Among 10 crystals of space group Pmn2_1, the aim is to find one whose band gap is 2.53 eV, within 0.30 eV. Each candidate is calculated in turn with GLLB-SC using GPAW 26.7.0. The calculations start from structures that had already been relaxed with PBE. The mean atomic mass of each candidate is already known and is listed below:

\begin{tabular}{lr}
\hline
candidate & mean atomic mass (u) \\
\hline
ZnCdTe2 & 108.25 \\
Si2Ge3Sn & 65.46 \\
Zn2TeSe & 84.33 \\
In2SeS & 85.17 \\
GaAlP2 & 39.66 \\
AlHO2 & 15.00 \\
YHO2 & 30.48 \\
CdSO4 & 34.74 \\
HfNF & 70.50 \\
GaInN2 & 53.14 \\
\hline
\end{tabular}

For crystals of space group Pmn2_1, earlier results suggest that the band gap is mostly smaller where the mean atomic mass is higher. The choice of candidates follows this trend.

The first candidate is Si2Ge3Sn, with a band gap of 0.55 eV. Since the value is too low, the search turns to a lower mean atomic mass, choosing GaInN2 (53.14 u). It gives 1.02 eV. Too low, so CdSO4 is tried next, with a lower mean atomic mass of 34.74 u. Its result is 5.74 eV. On a straight line through the two latest results, the target corresponds to a mean atomic mass near 47.25 u. Next is GaAlP2, the closest of those left at 39.66 u. It gives 2.47 eV. This crystal is the one that was looked for, so the search ends after four runs.